Calculations with PBEsol in the unnamed code determine at which share of Si replaced by Fe the lattice parameter c of WSi2 (I4/mmm) comes to 7.8667 Å within 0.0080 Å. The available settings are limited to 0, 5.56, 10 and 25 %.

We start at 25 % and obtain 7.9684 Å. Since the first run starts from the edge of the range and gives too high a value, the search can only move one way. The run with 10 % follows and gives 7.9110 Å. We extend the step to 5.56 %, since the last change is in the right direction but insufficient. The result is 7.8700 Å. The search therefore ends after three runs, since the result falls within the tolerance.